**Determination of the pressure at which W3MoSi8 (C2/m) attains a prescribed lattice parameter b**

The pressure at which the lattice parameter b of W3MoSi8 (C2/m) reaches 3.212 Å, within 0.002 Å, is determined from calculations with PET-OMat-S in UPET 0.3.1. Runs are possible at 0, 2.5, 5 and 10 GPa only, and no other settings were considered.

The first calculation, at 0 GPa, gives 3.225 Å. The last value was found to be too high. This points to the side of 5 GPa, because pressure usually shortens the lattice parameters, and a value of 3.200 Å was obtained with that setting.

The straight line through the two latest values crosses the target at roughly 2.6 GPa. Accordingly, 2.5 GPa is chosen as the nearest available setting, and 3.212 Å is obtained. The result therefore agrees with the target of 3.212 Å within the tolerance, so no further runs were made. In total, three runs were required.

The calculations discussed in this section are collected below, listed in the order in which they were made.

```
pressure (GPa)  b (Å)
0               3.225
5               3.200
2.5             3.212
```